**Net spin moment per atom screening of films that contain cobalt against a target value**

This section searches 10 films that contain cobalt for one with a net spin moment per atom of 1.387 μB within 0.070 μB. Each candidate's net spin moment per atom is calculated in turn with PBEsol, using VASP. The candidates and their density of states near the Fermi level, as obtained in earlier calculations, are tabulated below.

<table>
<tr><th>candidate</th><th>crystal structure</th><th>film</th><th>DOS within 0.2 eV of the Fermi level (states/eV per atom)</th></tr>
<tr><td>Al5Co4Pt(110)</td><td>P4/mmm</td><td>5.9 Å</td><td>0.750</td></tr>
<tr><td>CoNiCu(110)</td><td>I4mm</td><td>8.7 Å</td><td>1.017</td></tr>
<tr><td>AlCo3B2(010)</td><td>–</td><td>11 Å, Al at the surface</td><td>0.661</td></tr>
<tr><td>FeCo5(001)</td><td>P2/m</td><td>6.0 Å</td><td>1.086</td></tr>
<tr><td>AlCoPt(100)</td><td>I4mm</td><td>6.9 Å</td><td>0.846</td></tr>
<tr><td>MnCoS2(10-10)</td><td>P-3m1</td><td>8.5 Å</td><td>0.647</td></tr>
<tr><td>CoCuAg2(100)</td><td>Ama2</td><td>4.3 Å</td><td>0.999</td></tr>
<tr><td>CoNi3B2(110)</td><td>Fmm2</td><td>3.6 Å</td><td>0.912</td></tr>
<tr><td>CaCo2P2(100)</td><td>I4/mmm</td><td>5.7 Å</td><td>0.518</td></tr>
<tr><td>Mn2CoNi(110)</td><td>P4/mmm</td><td>4.0 Å</td><td>1.236</td></tr>
</table>

Among films that contain cobalt, a higher density of states near the Fermi level has mostly gone with a larger net spin moment per atom in earlier results. This trend is used to choose which candidate to try.

Starting with CoNiCu(110) gives a net spin moment per atom of 0.778 μB. Since the result is below the target, Mn2CoNi(110) is chosen next for its higher density of states near the Fermi level of 1.236 states/eV per atom. Its result is 2.127 μB. Drawing a straight line through the two latest results gives a density of states near the Fermi level of about 1.116 states/eV per atom. FeCo5(001), with 1.086 states/eV per atom, is the nearest of those remaining and gives 1.815 μB. No crystal meeting the requirement was identified. The results gathered so far, together with the selection rule, indicate a density of states near the Fermi level in the range 1.017 states/eV per atom to 1.086 states/eV per atom. There is no untried candidate in that range. Of the crystals examined, FeCo5(001) came nearest, at 1.815 μB.